## Which of the crystals of space group I4/mcm has the wanted density?

Using r2SCAN calculations in the unnamed plane-wave code, one crystal at a time, we look among 10 crystals of space group I4/mcm for a density of 5.9 g/cm³, within 0.2 g/cm³. The table below gives the mean atomic mass of each candidate, which is known in advance.

```
candidate,mean atomic mass (u)
Al2Cu,39
Ta2Si,130
Al2Au,84
KHF2,20
SrTiO3,37
MgO2,19
PbSe2,122
FeGe2,67
Al2Pt,83
Fe2B,41
```

The search is guided by a trend seen in earlier results for crystals of space group I4/mcm. In these, the ones with a higher mean atomic mass mostly have a higher density as well.

For Al2Pt, our first candidate, the result is 8.6 g/cm³.

The value lies above the target, so the next candidate should have a lower mean atomic mass. We take Al2Cu, with 39 u, and obtain 4.5 g/cm³.

The value lies below the target, so the next candidate should have a higher mean atomic mass. We take FeGe2, with 67 u, and obtain 7.7 g/cm³.

Joining the last two results by a straight line, we expect the target near a mean atomic mass of 51 u. The closest remaining candidate is Fe2B, at 41 u, which yields 7.4 g/cm³.

We now check whether any candidate remains worth computing. The results collected so far, interpreted through the rule that guided the search, indicate that the wanted crystal has a mean atomic mass between 39 u and 41 u. Among the untried candidates there is none with a mean atomic mass in that range, so the search for 5.9 g/cm³ ends here after four runs. The closest value we reached was 4.5 g/cm³, belonging to Al2Cu.